Target: band gap of 1.141 eV, tolerance 0.200 eV. Candidates: 9 crystals of four elements. Method: PBEsol. Program: SIESTA. Calculations are made one candidate at a time. Atomic positions and cell parameters were taken from a preceding PBE relaxation.

The mean atomic mass of each candidate is already known and is listed below.

| candidate | mean atomic mass (u) |
|---|---|
| ZrHfTaO6 (P3m1) | 60.7 |
| LaLuAl2O6 (I-42m) | 46.4 |
| HfTiW2O8 (Pmmm) | 60.2 |
| LaYAl2O6 (Imm2) | 37.8 |
| GaInSbAs (R3m) | 95.3 |
| MnGe3Se3S (R3m) | 67.7 |
| SnPb4Se3S2 (R-3m) | 124.9 |
| Zr2HfNbSi4 (Pmmm) | 70.8 |
| Al2Ga4As3P3 (Cm) | 54.2 |

Selection rule, valid for crystals of four elements: a higher mean atomic mass mostly indicates a smaller band gap, according to earlier results.

The first candidate is HfTiW2O8. Its band gap is 0.000 eV. To raise the result, LaYAl2O6 is chosen, whose mean atomic mass is lower (37.8 u). Its value is 4.095 eV. Assuming a linear relation between the last two points gives 54.0 u. The remaining candidate closest to this in mean atomic mass is Al2Ga4As3P3 (54.2 u). Its value is 1.010 eV. The value lies within the tolerance around the target of 1.141 eV, so this crystal is the one sought.